The aim is to find the pressure that gives SiS2 (Ibam) a density of 2.56 g/cm³, within 0.03 g/cm³. This is worked out with a series of calculations using PBE+D3(BJ) in VASP. Results can be obtained for 0, 2, 4 and 8 GPa and nothing in between.

The search opens at 0 GPa, with a result of 2.16 g/cm³. Physics gives a clear hint here, since pressure raises the density. As the value so far is too low, the next step is 4 GPa, which yields 2.55 g/cm³. This meets the target of 2.56 g/cm³ within the tolerance, so no further runs are needed. In all, the search took two runs.